At which share of Te replaced by Se does the density of HgTe (zinc blende) come to 7.907 g/cm³, within 0.006 g/cm³? We determine this with PBEsol in VASP. Calculations are possible at 0, 25, 50, 75 and 100 % and at no intermediate or further settings.

The first run, at 75 %, gives 7.970 g/cm³.

This lies above the target, and a single run does not show which way to go, so we make a second run at 50 %, which gives 7.943 g/cm³.

A linear estimate from the last two runs places the target near 17 %. We run at 25 %, the closest setting available, and obtain 7.910 g/cm³.

With this value inside the tolerance, no further run is needed.